Target band gap of CdCN2 (R-3m) and the corresponding share of Cd replaced by Hg

At what share of Cd replaced by Hg does CdCN2 (R-3m) have a band gap of 2.488 eV, within 0.100 eV? This is determined by calculation, using GLLB-SC in GPAW. The crystal structures were relaxed beforehand with HSE06. For this study, calculations are possible at 0, 33.3, 66.7 and 100 % and at no other setting.

The first run, at 66.7 %, gives 2.100 eV. The value is below the target. With only one point the direction is unknown, so we tried 100 %, which gives 1.715 eV. A straight line through the last two runs suggests 33 %. The nearest setting that can be used is 33.3 %, giving 2.545 eV. This meets the target of 2.488 eV within tolerance. The search is complete after three runs.